Adjusting shear strain between [100] and [001] to obtain a given mean nearest-neighbour distance for BaFe2S3 (Cmcm)

The question taken up next concerns BaFe2S3 (Cmcm): which shear strain between [100] and [001] gives it a mean nearest-neighbour distance of 2.2938 Å, to within 0.0010 Å? It is settled by calculations with PBEsol in VASP 6.6.1. Calculations are available at 0, +1.5, +3 and +4.5 % and at no other settings.

The first run, at 0 %, gives 2.3117 Å. Too high a value from the first run, made at the end of the available range, leaves only one direction open. The next run therefore uses +3 % and gives 2.2970 Å. That step was in the right direction, though too short. Going on to +4.5 % gives 2.2898 Å. Although the results for the neighbouring settings +3 % and +4.5 % enclose the target of 2.2938 Å, both remain outside the tolerance. The best of them is +3 %, which gives 2.2970 Å. By linear interpolation the target would be reached at about +3.7 %.